**Searching crystals that contain zinc for a wanted formation energy**

Our task is to find, among 15 crystals that contain zinc, a crystal whose formation energy is -1.4015 eV/atom, within 0.0500 eV/atom. We use PBEsol in GPAW and calculate one candidate after another. From earlier calculations we already know the mean nearest-neighbour distance of each candidate. Here they are:

```
candidate    structure  mean nearest-neighbour distance (Å)
Ti3TaZn2Si2       Fmm2                                2.717
ZnPbAsP           P3m1                                2.482
ZnHgSe2         P6_3mc                                2.496
ZnAl2S4         spinel                                2.343
Zn2InHg          F-43m                                2.954
Zn4TeSe2S         C2/m                                2.554
CdZnS2             R3m                                2.370
Zn2CdHgTe4          Cm                                2.670
Mg2Zn2TeS3        Amm2                                2.410
ZnIn2Se2S2        Cmm2                                2.412
ZnFe         CsCl type                                2.493
Hf3Zn             Pmm2                                2.971
Mg2ZnCdS3O          Pm                                2.178
Zn5CdO6             R3                                1.984
ZnCo           WC type                                2.531
```

Earlier results for crystals that contain zinc show that those with a larger mean nearest-neighbour distance mostly have a higher formation energy. We use this to guide our choice.

1. Our first candidate, Ti3TaZn2Si2, gives -0.3888 eV/atom.
2. The value is above the target. We move to a smaller mean nearest-neighbour distance and pick Mg2ZnCdS3O, with 2.178 Å, which gives -1.2591 eV/atom.
3. Following a straight line through the two latest results, we want a mean nearest-neighbour distance near 2.090 Å. Zn5CdO6, with 1.984 Å, is the closest one left. It gives -1.3750 eV/atom.

This crystal meets the target of -1.4015 eV/atom, so no more candidates need to be checked. In total the search took three runs.